Calculations with PBE in VASP are used to find the strain along [010] under uniaxial stress at which the uniaxial stress of Nb2Mo2CN3 (P2/m) comes to -10.9 GPa, within 1.0 GPa. Only the settings -2, -1, +1 and +2 % are available for the runs.

A first run was made at -1 %, giving -5.1 GPa. The value obtained so far is too high. Since more stretching needs more tensile stress, the next run is made with -2 %, which gives -10.5 GPa. As the target is reached within the tolerance, the search is stopped. Two runs were made in all.